Among 9 crystals that contain selenium, one with an elastic constant C33 of 27.75 GPa, within 0.60 GPa, is wanted. Calculations with r2SCAN+D3(BJ)-ATM in the unnamed plane-wave code treat one candidate at a time. The table below lists the formation energy of each candidate, as known from earlier calculations.

<table>
<tr><th>candidate</th><th>structure</th><th>formation energy (eV/atom)</th></tr>
<tr><td>In4TeSeS2</td><td>P3m1</td><td>-0.62</td></tr>
<tr><td>GaSe</td><td>P6_3/mmc</td><td>-0.68</td></tr>
<tr><td>Ga3InTeSe3</td><td>P3m1</td><td>-0.58</td></tr>
<tr><td>GeSeS</td><td>P3m1</td><td>-0.24</td></tr>
<tr><td>In2SeS</td><td>P3m1</td><td>-0.70</td></tr>
<tr><td>SnSeS</td><td>P3m1</td><td>-0.50</td></tr>
<tr><td>Mg2SeS</td><td>P-4m2</td><td>-1.58</td></tr>
<tr><td>WMoSe2S2</td><td>P-6m2</td><td>-0.86</td></tr>
<tr><td>MoTeSe</td><td>R3m</td><td>-0.50</td></tr>
</table>

Among crystals that contain selenium, a higher formation energy has in earlier results mostly gone together with a lower elastic constant C33. The search draws on this tendency.

The search starts with GaSe. The result is 30.63 GPa.

The next candidate, In4TeSeS2, has a higher formation energy of -0.62 eV/atom, since the last result was too high. It gives 28.76 GPa.

The value lies above the target. A higher formation energy is called for, and Ga3InTeSe3, at -0.58 eV/atom, gives 27.58 GPa.

This lies within the tolerance. This crystal is the one that was sought.